## A target effective hole mass among crystals of space group Cm

Goal: an effective hole mass of 1.41 mₑ (tolerance 0.09 mₑ) among 13 crystals of space group Cm. Method: PBEsol in GPAW, one candidate per run. Before these calculations, I relaxed all structures with PBE. I start from the band gap of the candidates, which earlier calculations have already determined. The values are listed below.

| candidate | band gap (eV) |
|---|---|
| Al2Ga4Sb2AsP3 | 0.38 |
| Al4Ga3InAs2P6 | 1.24 |
| TiSiN2O | 2.03 |
| Zn3Be3Se2S4 | 2.71 |
| KZrTiBiO6 | 3.00 |
| Al7InAs3P5 | 1.35 |
| Tl3AsSeS2 | 1.05 |
| Ga7InAs3P5 | 0.75 |
| Al3Ga2Sb2As3 | 0.41 |
| Ga4AsP3 | 1.13 |
| WMoPb4O10 | 2.95 |
| Y2HfTiO7 | 4.25 |
| AlGa3O6 | 2.40 |

For crystals of space group Cm, earlier results show that a larger band gap mostly goes with a larger effective hole mass, and I choose the next candidate on that basis. I began with Al2Ga4Sb2AsP3, whose effective hole mass I calculated as 0.14 mₑ. To bring the value up, I picked Al4Ga3InAs2P6, with a larger band gap (1.24 eV), and got 0.24 mₑ. The result is below the target. Next came AlGa3O6, with a larger band gap of 2.40 eV, which gave 4.18 mₑ. The two latest results, joined by a straight line, point to a band gap of roughly 1.58 eV. I chose Al7InAs3P5, whose band gap of 1.35 eV is closest, and got 0.29 mₑ. From a straight line through the last two results, the target lies at a band gap of about 1.65 eV. The run for TiSiN2O, the nearest remaining candidate at 2.03 eV, gave 1.35 mₑ. This is the crystal the search was meant to find, and no further candidates need checking.